Here the search is over 9 crystals that contain nickel for a net spin moment per atom of 1.174 μB, allowing 0.060 μB. The calculations are done one at a time with r2SCAN in VASP 6.6.1. All structures used here come from an earlier relaxation with LDA.

Earlier calculations give the density of states near the Fermi level for every candidate, listed below.

```
candidate  structure  DOS within 0.2 eV of the Fermi level (states/eV per atom)
Fe3Ni4Pt      I4/mmm                                                      0.559
Fe2Ni3          C2/m                                                      0.763
MnFeNiPt        Cmmm                                                      0.484
Fe3NiB2         Fmm2                                                      0.416
Cs2TlNiF6      Fm-3m                                                      0.149
FeCoNiPt        P4mm                                                      0.693
NiPd            R-3m                                                      0.649
Fe5Co3Ni2     P4/mmm                                                      0.844
Fe2CoNi       P4/mmm                                                      0.945
```

Earlier results for crystals that contain nickel suggest that a higher density of states near the Fermi level usually goes with a larger net spin moment per atom, and we use that to guide the choice.

First up is MnFeNiPt, and its net spin moment per atom is 1.820 μB.

This is too high. Going to a lower density of states near the Fermi level leads to Cs2TlNiF6, at 0.149 states/eV per atom, which gives 0.100 μB.

From a straight line through the two most recent results, the target should sit at a density of states near the Fermi level of about 0.358 states/eV per atom. The best match left is Fe3NiB2 at 0.416 states/eV per atom, giving 1.159 μB.

With this result the crystal counts as a match for 1.174 μB, and no further candidates need to be checked.